### Worked example: the biaxial strain in the (001) plane at which PbTiO3 (P4mm) reaches a given density

The task is to find the biaxial strain in the (001) plane at which PbTiO3 (P4mm) has a density of 8.00 g/cm³, within 0.01 g/cm³. Each trial is a PBEsol calculation in the unnamed plane-wave code. The calculations can be carried out only at the following settings: -2, -1, 0 and +1 %.

The opening run is made at 0 %, and it returns 7.93 g/cm³.

The value is below the target. One run alone does not show the direction to move in, so we try +1 % next and obtain 8.00 g/cm³. This meets the target of 8.00 g/cm³ within the tolerance, and the search ends after two runs.